### Crystals that contain nitrogen: selection by band gap

Among 13 crystals that contain nitrogen, we look for one with a band gap of 3.195 eV ± 0.100 eV. Candidates are calculated one by one with mBJ in VASP 6.6.1. Before these calculations, each structure was relaxed with PBEsol. The mean atomic mass of each candidate is already known:

| candidate | structure | mean atomic mass (u) |
|---|---|---|
| Al3InN4 | R-3m | 31.5 |
| Sc2AlInN4 | I-4m2 | 36.0 |
| Si3N4 | Fd-3m | 20.0 |
| AlNO4 | P3_221 | 17.5 |
| InAlN2 | Pmn2_1 | 42.5 |
| ScAlB2N4 | Pm | 18.7 |
| AlGaIn2N4 | Pm | 47.8 |
| CdGeN2 | R-3m | 53.3 |
| Zn3WN4 | Pmn2_1 | 54.5 |
| MgSnN2 | P3m1 | 42.8 |
| YAlInN3 | P3m1 | 45.5 |
| AlGaIn2N4 | Pc | 47.8 |
| Sc3AlGaN5 | Cm | 30.2 |

Earlier results for crystals that contain nitrogen show that those with a higher mean atomic mass mostly have a smaller band gap. This guides the choice.

Starting with Si3N4, the calculation gives 4.731 eV.

To lower the result, the next crystal has a higher mean atomic mass: Al3InN4, 31.5 u, giving 3.929 eV.

A straight line through the last two results puts the target at a mean atomic mass of about 42.0 u. Of those left, InAlN2 (42.5 u) is nearest and gives 2.044 eV.

Linear estimate from the last two results: mean atomic mass about 35.8 u. The nearest remaining candidate, Sc2AlInN4 at 36.0 u, gives 2.239 eV.

All four runs are done, and none gives the wanted crystal. By the search rule and the results, its mean atomic mass should be between 31.5 u and 36.0 u, but no untried candidate falls there. The closest result was 3.929 eV, for Al3InN4.